The question was at which biaxial strain in the (100) plane the volume per atom of Sc5InN6 (C2/m) would be 11.958 Å³, with a tolerance of 0.020 Å³. It was answered by runs with PET-OMat-S in UPET 0.3.1. Calculations could be carried out only at -1, -0.5, 0, +0.5 and +1 %.

A first calculation at 0 % yielded 11.772 Å³. It was known that stretching a crystal usually gives it more volume. As the value was too low, +0.5 % was chosen next, and it gave 11.858 Å³.

A straight line through the last two runs reached the target at about +1.08 %. The nearest available setting, +1 %, gave 11.948 Å³. With this value inside the tolerance, the search was complete after three runs.